Crystals of three elements: a search by volume per atom

Using PBE+U in VASP, I calculate the volume per atom of 11 crystals of three elements one by one until one comes to 14.9 Å³, within 0.4 Å³.

The mean atomic mass is known for all candidates. The table below shows it.

```
candidate   structure  mean atomic mass (u)
KCo4F13           I-4                 28.99
MgMn8O13          R-3                 30.54
Li11Gd2Pb5      P-3m1                 79.27
Mn2Cr3O8       P6_3mc                 30.30
Sr2V6O13           Cm                 32.80
MgFe2F8          I422                 26.18
CoAg4O3            Cc                 67.30
Mn2Cd3O7       I4/mmm                 46.59
Eu5Sn2P6         Pbam                 91.00
RbNiF3       P6_3/mmc                 40.23
Ca4Mn3O10      I4/mmm                 28.54
```

Earlier results for crystals of three elements show that those with a higher mean atomic mass mostly have a larger volume per atom. I use this to choose the next candidate.

Starting with KCo4F13, I find 12.3 Å³. Since the value is too low, I move to Mn2Cd3O7, whose mean atomic mass is higher at 46.59 u. The result is 11.5 Å³. The result for Mn2Cd3O7 moved away from the target, against the rule of thumb, so mean atomic mass is not all that counts. I continue the search. I need a higher value, so I go to a crystal with a higher mean atomic mass. For CoAg4O3, with 67.30 u, I get 15.1 Å³. This is the crystal I was looking for, so the search ends after three runs.